We're looking through 10 crystals of space group Imm2 that contain arsenic for a shear modulus of 21.83 GPa, with a tolerance of 0.60 GPa. The shear modulus of each candidate is calculated with PET-OMAD-S+D3(BJ) in UPET as we go. We can write down the volume per atom for each candidate, since earlier calculations already give it:

```
candidate   volume per atom (Å³)
Al2In3As5                 25.140
Al5As2P3                  20.828
AlIn2SbAs2                27.485
AlGaInAs3                 23.784
Ga3SbAsP                  22.829
In5As2P3                  25.715
Al3AsP2                   20.675
GaIn2Sb2As                29.215
Ga5As2P3                  20.470
Al3In2As5                 24.106
```

So for crystals of space group Imm2 that contain arsenic, earlier results say the volume per atom and the shear modulus mostly move in opposite directions. A larger volume per atom tends to mean a lower shear modulus, and we pick on that basis. We start with In5As2P3, whose shear modulus comes out as 28.66 GPa. The result exceeds the target, and the search turns to a larger volume per atom. The choice is GaIn2Sb2As, at 29.215 Å³, which yields 21.85 GPa. This is the crystal that meets 21.83 GPa, and we stop.